There are 9 crystals of space group F-43m to choose from, and the aim is a band gap of 1.9 eV, within 0.1 eV. Each candidate's band gap is computed separately at the PBEsol+D3(BJ) level in GPAW. The crystal structures had previously been relaxed with PBE. The table below gives the mean atomic mass of each candidate, which is known in advance.

| candidate | mean atomic mass (u) |
|---|---|
| MgAl4CdO8 | 26.6 |
| MgZnGa4O8 | 35.5 |
| MgZnAl4O8 | 23.3 |
| AlGa7N8 | 39.2 |
| Mg4SnPbO8 | 39.4 |
| MgAl4SnO8 | 27.1 |
| MgIn4CdO8 | 51.7 |
| MgGa4CdO8 | 38.8 |
| RbSrLaTeO6 | 53.6 |

Which candidate to try is decided with reference to crystals of space group F-43m, for which earlier work shows that a higher mean atomic mass is mostly accompanied by a smaller band gap.

1. The calculation for MgZnGa4O8, the first candidate, yields 2.6 eV.
2. This is too high, so a crystal with a higher mean atomic mass is taken next: Mg4SnPbO8, whose mean atomic mass is 39.4 u. It gives 0.9 eV.
3. The two most recent results, taken as lying on a straight line, indicate a mean atomic mass of approximately 37.1 u. MgGa4CdO8, with 38.8 u, is closest to this and yields 2.1 eV.
4. The next candidate, AlGa7N8, has a higher mean atomic mass, namely 39.2 u, since the last result was too high. Its value is 1.9 eV.

This is the crystal that was looked for, and no further candidates need be examined.